## A wanted minimum direct gap for BN (Fmm2): finding the right biaxial strain in the (010) plane

The task is to find the biaxial strain in the (010) plane at which BN (Fmm2) has a minimum direct gap of 4.601 eV, within 0.020 eV. For this, calculations are made with rev-vdW-DF2 in VASP 6.6.1. It should be kept in mind that runs are possible at -3, -1.5, 0, +1.5 and +3 % and at no other settings.

At 0 %, the first run gives 4.497 eV.
The result is too low, but with only one run it is not known which way the setting should be changed. A second run is therefore made at +1.5 %, and 4.386 eV is obtained.
If a straight line is drawn through the last two results, the target is reached at about -1.4 %. The run is made at the nearest available setting, -1.5 %, and gives 4.609 eV.
The result is close enough to the target, 4.601 eV, and no further runs are needed. In total, three runs were made.